**Candidates among crystals that contain gallium with a prescribed Debye temperature**

To find a crystal with a Debye temperature of 186.94 K (tolerance 6.00 K) among 8 crystals that contain gallium, we calculated candidates individually with PBEsol in VASP.

The mean nearest-neighbour distance of each candidate, known from earlier calculations, is listed in the following table.

```
candidate  structure  mean nearest-neighbour distance (Å)
Ga4In3As7        R3m                               2.4976
GaHgSbTe         R3m                               2.6778
GaIn2P3        P-3m1                               2.6410
Ga4SbAs3      P6_3mc                               2.4778
AlGa2As2P       Imm2                               2.3926
AlGaBiP         Pmm2                               2.4909
Li3Ga2          R-3m                               2.6376
AlGaIn2N4       P3m1                               1.9930
```

In earlier results for crystals that contain gallium, those with a larger mean nearest-neighbour distance were mostly found to have a lower Debye temperature, and the candidates were selected accordingly.

Starting with AlGaBiP, we obtain a Debye temperature of 261.62 K. Being too high, the value calls for a larger mean nearest-neighbour distance. For GaHgSbTe, with 2.6778 Å, the result is 184.59 K. The search among crystals stopped here, with the sought crystal identified after two runs.